Among 9 films that contain phosphorus, one is sought whose ionisation energy equals 7.56 eV to within 0.03 eV. Calculations with PBEsol in VASP 6.6.1 are made for a single candidate at a time.

The candidates and their band gap, as obtained in earlier calculations, are tabulated below.

```
candidate          crystal structure    film  band gap (eV)
Al2GaIn2P5(11-20)                R3m   4.0 Å            1.9
AlGa2AsP2(11-20)                P3m1   3.9 Å            1.8
TaPO5(100)                    P4/nmm   9.7 Å            2.5
In5As3P2(11-20)                  R3m   4.2 Å            1.6
InBP2(11-20)                    P3m1   7.2 Å            0.5
Al2AsP(11-20)                   P3m1  11.8 Å            1.5
AlInAsP(100)                  Pmn2_1   6.1 Å            0.6
Al3AsPN(010)                    Imm2   7.4 Å            0.7
Al5InP6(010)                      Cm  17.6 Å            1.1
```

Earlier results for films that contain phosphorus show that those with a larger band gap mostly have a higher ionisation energy, and this guides the choice of candidates.

First to be calculated is AlInAsP(100), with an ionisation energy of 5.43 eV. The result lies below the target. The next choice, TaPO5(100), has a larger band gap of 2.5 eV and gives 7.57 eV. This meets the target of 7.56 eV to within tolerance, and the search among the crystals ends.